The aim is to find the pressure at which CrSi2 (P6_222) has a lattice parameter a of 4.374 Å, to within 0.001 Å. Runs are made with r2SCAN in GPAW 26.7.0. Possible runs are restricted to the settings 0, 1.5, 3 and 4.5 GPa.

We start at 1.5 GPa and obtain 4.364 Å.
The value so far is too low. Since pressure usually shortens the lattice parameters, the next setting should lie on the side that corrects this, so the next run uses 0 GPa. It gives 4.374 Å.
That is close enough to the target 4.374 Å, and the search ends after two runs.